The search covers 12 crystals that contain oxygen, with the goal of a minimum direct gap of 3.641 eV to within 0.200 eV. Candidates are calculated one by one with RS-DDH as implemented in VASP 6.6.1. Before these calculations, the structures had been relaxed with HSE06. The table lists each candidate together with its mean atomic mass, which is already known.

| candidate | mean atomic mass (u) |
|---|---|
| MgSnO3 (R-3) | 38.2 |
| Li8ZrSnO8 (Amm2) | 21.9 |
| SiO2 (P3_221) | 20.0 |
| Li8SiSnO8 (Amm2) | 18.4 |
| LaInO3 (cubic perovskite) | 60.3 |
| HfSiO4 (I4_1/amd) | 45.1 |
| LaYO3 (cubic perovskite) | 55.2 |
| La2MgGeO6 (R-3) | 47.1 |
| NaNbO3 (P4mm) | 32.8 |
| Sr2TaAlO6 (Fm-3m) | 47.9 |
| La2MgSiO6 (R-3) | 42.6 |
| La2MgTiO6 (R-3) | 44.6 |

Earlier results for crystals that contain oxygen indicate that the mean atomic mass and the minimum direct gap mostly move in opposite directions. Candidates with a higher mean atomic mass are therefore expected to have a smaller minimum direct gap.

1. The search begins with La2MgTiO6, and the calculation gives 5.309 eV.
2. Because the last result is too high, the search moves to a crystal with a higher mean atomic mass, namely LaYO3 (55.2 u). The result is 3.638 eV.

This crystal meets the target of 3.641 eV within the tolerance, and the search ends after two runs.